We sought the pressure at which the mean nearest-neighbour distance of GaCuO2 (I4mm) reaches 1.950 Å to within 0.002 Å, using r2SCAN+D3(BJ) calculations in the unnamed plane-wave code. Runs are available at 0, 4, 8, 12 and 16 GPa and at no other settings.

At 0 GPa, the initial run gave a value of 1.971 Å. The current result was too high, and given that pressure usually brings the atoms closer together, the appropriate next setting was 4 GPa. This run returned 1.958 Å. The last two results, joined by a straight line, point to about 6.5 GPa. A calculation at the nearest available setting, 8 GPa, gave 1.950 Å. The result is within the tolerance, and no further runs were needed. In total the search took three runs.

The table below lists all runs described above in the order in which they were carried out.

```
pressure (GPa),mean nearest-neighbour distance (Å)
0,1.971
4,1.958
8,1.950
```